## Worked problem: a target ionisation energy among films that contain scandium

Sought is a crystal among 8 films that contain scandium whose ionisation energy lies within 0.10 eV of 3.26 eV. Calculations use RPBE in SIESTA, one candidate after another. All structures come from an earlier relaxation with PBEsol, a different method. For each candidate, earlier calculations provide the band gap:

```
candidate        crystal structure   film  band gap (eV)
MgScGaO4(11-20)                R3m  4.9 Å          3.254
YSc2N3(110)                 I4/mmm  4.6 Å          0.375
ScN(110)                 rock salt  9.5 Å          0.426
ScInN2(010)                 Pna2_1  3.5 Å          2.018
YScN2(010)                    C2/m  8.3 Å          0.314
NaScO2(11-20)                 R-3m  4.7 Å          2.714
ScPO4(110)                I4_1/amd  4.7 Å          4.128
ScGaInN3(11-20)               P3m1  9.5 Å          0.196
```

Among films that contain scandium, a larger band gap has mostly gone with a higher ionisation energy in earlier results, so the search uses this as a guide.

1. Starting with YSc2N3(110), the result is 2.46 eV.
2. To bring the value up, ScN(110) is taken next, since its band gap is larger (0.426 eV). The result is 2.79 eV.
3. Since the value is too low, the search moves to a larger band gap. The choice is ScInN2(010) (2.018 eV), which gives 4.13 eV.

Result: no crystal found. From the results so far and the rule that guided the search, the wanted crystal should have a band gap between 0.426 eV and 2.018 eV, yet none of the untried candidates falls in that range. The closest result was that of ScN(110), with 2.79 eV.